**Searching among films with (010) faces for a given electron affinity**

Among 12 films with (010) faces, we look for one whose electron affinity is 2.49 eV, to within 0.10 eV. Each candidate is calculated in turn with PBE0@PBE, using GPAW. All crystal structures were first relaxed with a different method, namely r2SCAN, and then used in these calculations. For each candidate, the band gap is already known from previous calculations, and the table below gathers them.

```
candidate          crystal structure             film  band gap (eV)
Al2SiGeO7(010)                    Cm           11.8 Å          5.590
HgP4(010)                     P2_1/c           10.4 Å          1.747
Y2O3(010)                       Pccn           12.1 Å          4.510
BiSI(010)                       Pnma            6.3 Å          3.066
In2O3(010)                      Pbcn           11.0 Å          2.330
Zn2BeSeS2(010)                  Imm2           16.7 Å          4.423
SnSiO4(010)                     Cmmm            9.7 Å          3.929
Al2GaInSbAs3(010)                 Cm            6.2 Å          1.562
RbK2Cl3(010)                    Immm            6.4 Å          6.789
Al4As3P(010)                      Cm            9.9 Å          3.016
Ta2O5(010)                      Cmmm           13.0 Å          3.504
SiGe5(010)                      Imm2  6.1 Å, H-capped          2.699
```

The choice is guided by what earlier results show for films with (010) faces: a larger band gap usually comes with a smaller electron affinity. First we calculate Y2O3(010), which gives 1.24 eV. This is too low, so the next candidate should have a smaller band gap: BiSI(010), with a band gap of 3.066 eV. It gives 3.49 eV. Joining the last two results by a straight line, we expect the target at a band gap of about 3.708 eV. Among those left, Ta2O5(010) (3.504 eV) is nearest and gives 3.71 eV. Against expectation, Ta2O5(010) ends up further from the target. The band gap is a guide, not a law, and the search continues. To bring the value down, we move to a larger band gap and take Zn2BeSeS2(010), at 4.423 eV. The calculation gives 2.48 eV. Its result lies within the tolerance of the target, so this is the crystal sought, found after four runs.